Question: at which strain along [001] under uniaxial stress does the band gap of InS (I4/mcm) reach 0.832 eV, within 0.004 eV? Calculations with HSE06@PBE in GPAW are used to answer it. All geometries come from an earlier relaxation with PBE. Runs are available only at -0.75, 0, +0.75 and +1.5 %.

The first run, at 0 %, gives 0.777 eV. That is too low, and one run does not show which way to go. A second run at −0.75 % gives 0.751 eV. The next setting comes from a straight line through the last two runs, which hits the target at roughly +1.59 %. Nearest available is +1.5 %, with 0.834 eV. Since this is within tolerance, the search ends after three runs.

Each run discussed so far appears in the following table, listed in the order it was made.

```
strain (%)  band gap (eV)
0                   0.777
−0.75               0.751
1.5                 0.834
```